We ask what share of Si replaced by Hf brings the density of Si2GeN4 (P2_1/m) to 6.967 g/cm³, allowing a deviation of 0.200 g/cm³. The answer is sought through calculations with PBEsol in VASP 6.6.1. At our disposal are runs at the settings 0, 25, 50, 75 and 100 % and at no others, and it is within this set that the answer has to be found.

A first calculation at 50 % yields 6.192 g/cm³. Being too low, this calls for a change of setting, but its direction cannot be told from one run. A second run at 100 % gives 7.960 g/cm³.

The last two runs, joined by a straight line, suggest that the target is reached at about 72 %. We therefore take 75 %, the nearest setting, and obtain 6.979 g/cm³. The value is within the tolerance, so the search stops at this point.